Among 9 crystals that contain palladium, the search looks for a net spin moment per atom of 1.6 μB, allowing 0.1 μB. Each candidate is calculated separately with WC in SIESTA. The crystal structures were relaxed beforehand with PBE.

From earlier calculations, the density of states near the Fermi level is known for each candidate. The values are:

```
candidate           DOS within 0.2 eV of the Fermi level (states/eV per atom)
Ni3Pd (Cu3Au type)                                                        1.7
FePd (R-3m)                                                               0.9
NiPd5 (P-3m1)                                                             1.7
Ni3Pd (P-6m2)                                                             2.1
MnFe3Pd4 (I4/mmm)                                                         0.9
FeNiPdPt (Pmmm)                                                           0.8
CoNiPdPt (Cmmm)                                                           1.2
Fe3Pd (Cmmm)                                                              0.8
MnPd (R-3m)                                                               0.7
```

Among crystals that contain palladium, a higher density of states near the Fermi level has mostly gone with a smaller net spin moment per atom in earlier results. The search uses this as a guide. The first candidate is Ni3Pd (Cu3Au type). Its net spin moment per atom comes out as 0.6 μB. This is too low, so the next candidate has a lower density of states near the Fermi level: FePd, with 0.9 states/eV per atom. It gives 1.6 μB. This crystal is the one sought, and the search stops after two runs.